# What biaxial strain in the (001) plane gives BeNi (CsCl type) the density we want?

At which biaxial strain in the (001) plane does the density of BeNi (CsCl type) reach 6.485 g/cm³, give or take 0.006 g/cm³? Calculations with PBEsol in VASP 6.6.1 can answer that. The choice is limited to the settings that can actually be calculated, namely -1.6, -0.8, 0, +0.8 and +1.6 %.

A first calculation at 0 % yields 6.519 g/cm³.

Physics gives a clear hint here, since stretching a crystal usually lowers its density. As the value so far is too high, the next step is +0.8 %, which yields 6.486 g/cm³. With this result inside the tolerance, the search is complete after two runs.